**Screening crystals of space group I-4m2 by maximum zone-centre phonon frequency without LO shift**

Using PET-MAD-S 1.6 in UPET, we calculate the maximum zone-centre phonon frequency without LO shift of 12 crystals of space group I-4m2 one at a time until one lies within 20 cm⁻¹ of 785 cm⁻¹. Below, the candidates are listed with their known mean atomic mass.

```
candidate  mean atomic mass (u)
Ga2BSb2As                  78.1
ZrHfW2N4                   86.7
ZrTiW2N4                   70.3
ZrTi2WGe4                  82.7
Mg3Te2Se                   67.8
Hg5TeSe4                  144.6
YGa2InN4                   49.9
Hf3W2C5                    96.3
MgCuNCl                    34.3
Al2GaN3                    27.6
MgGaIn                     69.6
InSi2PO8                   27.5
```

For crystals of space group I-4m2, earlier results link a higher mean atomic mass to a lower maximum zone-centre phonon frequency without LO shift in most cases. The choice of candidates follows this rule. The first candidate is Hf3W2C5. Its maximum zone-centre phonon frequency without LO shift comes out as 723 cm⁻¹. Since the value is below the target, the next choice is ZrHfW2N4, whose mean atomic mass is lower at 86.7 u. The result is 490 cm⁻¹. Against expectation, ZrHfW2N4 moved the result away from the target. The mean atomic mass alone does not decide, and the search continues. Since the value is below the target, the next choice is YGa2InN4, whose mean atomic mass is lower at 49.9 u. The result is 642 cm⁻¹. The value is too low. MgCuNCl, with a lower mean atomic mass of 34.3 u, comes next and gives 633 cm⁻¹. The rule of thumb fails for MgCuNCl, whose result moved away from the target. Since the mean atomic mass is not the only factor, we keep searching. Since the value is below the target, the next choice is InSi2PO8, whose mean atomic mass is lower at 27.5 u. The result is 1140 cm⁻¹. The value is too high. Al2GaN3, with a higher mean atomic mass of 27.6 u, comes next and gives 783 cm⁻¹. The result matches the target of 785 cm⁻¹, so this is the crystal sought. The search ends after six runs.